Calculations with PBE in VASP 6.6.1 are used to determine the biaxial strain in the (110) plane at which GeSn (I-4m2) has a strain normal to the plane of 0.518 %, to within 0.060 %. It should be kept in mind that the calculations were restricted to -1, -0.5, +0.5 and +1 %.

Starting at +1 %, the result is −0.664 %. The current value is too low, and the physics offers a clear guide here: a crystal that is stretched in a plane usually gets thinner across it. Following this, the search turns to −0.5 %, where the value is 0.278 %.

A straight line through the last two runs reaches the target at about −0.88 %. The nearest available setting is −1 %, which gives 0.559 %. This meets the target of 0.518 % within the tolerance, which concludes the search after three runs.

For reference, all of these runs are collected in the following table in the order they were made.

```
strain (%)  normal strain (%)
1                      −0.664
−0.5                    0.278
−1                      0.559
```